For BaYSe2F (P4/mmm), we want a band gap of 1.43 eV (within 0.01 eV) and ask which biaxial strain in the (001) plane gives it. Calculations with LDA in VASP were used to find out. All crystal structures come from an earlier relaxation with r2SCAN. The runs were limited to -3, -2, -1 and 0 %, so no other settings were available to us.

The first run, at -2 %, gives 1.35 eV. This is lower than we want, and we need a second point to see which way to go. At -1 % we get 1.39 eV.

A straight line through the last two runs reaches the target at about 0.0 %. The nearest setting we can use is 0 %, and it gives 1.43 eV. We stopped here, since this result is within the tolerance. In total the search took three runs.